The question here is at which biaxial strain in the (001) plane the volume per atom of Fe4C (Pm-3m) reaches 10.896 Å³, within 0.020 Å³. We answer it with PET-OMat-S calculations in UPET 0.3.1. We were able to run the calculations at 0, +1, +2 and +3 %, and at no other settings.

We begin at 0 %, which yields 10.645 Å³. With the value too low, the choice of the next setting follows from the fact that stretching a crystal usually gives it more volume. Accordingly, +2 % is tried next, and it yields 10.888 Å³. This lies within the tolerance, which completes the search.